This section identifies which of 10 films that contain tantalum has a density of states near the Fermi level of 0.74 states/eV per atom, within 0.02 states/eV per atom. We calculated candidates one by one with r2SCAN in the unnamed plane-wave code. Earlier calculations give the mean nearest-neighbour distance of every candidate. These values are listed below.

```
candidate         crystal structure                     film  mean nearest-neighbour distance (Å)
Ta2NbSi2Ge4(001)                  –  13 Å, Ge at the surface                                2.619
TiTaNbC3(11-20)                P3m1                    6.2 Å                                2.083
Ta4Nb2SiC5(100)                   –  10 Å, Nb at the surface                                2.160
Ta6Al7(10-11)                     –  13 Å, Al at the surface                                2.634
Ta10CuRuW8(110)                   –   9 Å, Cu at the surface                                2.704
TaNb3V2C6(100)                 C2/m                    4.6 Å                                2.090
Ta8W(100)                    I4/mmm                    9.8 Å                                2.748
TaAl3(100)                   I4/mmm                   15.3 Å                                2.698
TaW(010)                       Cmmm                    9.3 Å                                2.734
Ta8Pt(100)                   I4/mmm                   19.2 Å                                2.801
```

Earlier results for films that contain tantalum show that those with a larger mean nearest-neighbour distance mostly have a higher density of states near the Fermi level. We used this to guide the choice.

For Ta8Pt(100), the first candidate, the density of states near the Fermi level is 0.82 states/eV per atom. The value is too high. The next candidate, TaAl3(100), has a smaller mean nearest-neighbour distance of 2.698 Å and gives 0.30 states/eV per atom. A linear estimate places the target near a mean nearest-neighbour distance of 2.785 Å. The closest remaining candidate is Ta8W(100), with 2.748 Å, which gives 0.87 states/eV per atom. The linear estimate for the mean nearest-neighbour distance is 2.737 Å. Among those left, TaW(010) is closest, at 2.734 Å. Its value is 0.74 states/eV per atom. Its value matches 0.74 states/eV per atom within the tolerance, so this crystal is the one we looked for.